# Tuning the lattice parameter a of ZrPtGe (half-Heusler) through the share of Zr replaced by Hf

The question was at which share of Zr replaced by Hf the lattice parameter a of ZrPtGe (half-Heusler) reached 6.1983 Å, within 0.0020 Å. We answered it with PET-OMat-S calculations in UPET 0.3.1. The answer had to come from runs at 0, 25, 50, 75 and 100 %. Those were the only settings allowed.

A first run at 100 % came out at 6.1736 Å. The first run had used the setting at one end of the range. Its result was too low. Only settings on one side were left. The next was 50 %. It gave 6.1894 Å.

Fitting a straight line to the last two points gave about 22 %. At 25 %, the nearest available setting, the value was 6.1971 Å. This was within the tolerance. The search stopped.